## Selection of a crystal by effective electron mass from crystals that contain silicon

The aim is to find which of 10 crystals that contain silicon has an effective electron mass of 0.328 mₑ, within 0.010 mₑ. The effective electron mass is calculated with mBJ in VASP 6.6.1, one candidate at a time. The calculations use structures relaxed with HSE06.

Earlier calculations provide the band gaps below for the candidates.

```
candidate           band gap (eV)
Ag2HgSiTe3Se (Cm)            0.73
Si2Bi2O7 (Fd-3m)             3.88
BeCdSi2As4 (I-4)             1.65
Cd2Si2AsP3 (C2)              1.99
SiC (zinc blende)            2.34
SiC (P3m1)                   2.71
SiGe5N8 (Pm)                 3.81
Ag2HgSiTe4 (I-42m)           0.54
ZnSiN2 (Pna2_1)              4.42
SiC2N4 (Pn-3m)               5.87
```

In crystals that contain silicon, earlier results link a larger band gap mostly to a larger effective electron mass. This trend guides which candidate comes next.

The effective electron mass of Si2Bi2O7, the first candidate, comes out as 0.431 mₑ. Too high, so we move to a smaller band gap: SiGe5N8, with 3.81 eV, gives 0.334 mₑ. With the target of 0.328 mₑ met within tolerance, this crystal ends the search. In total, two runs were made.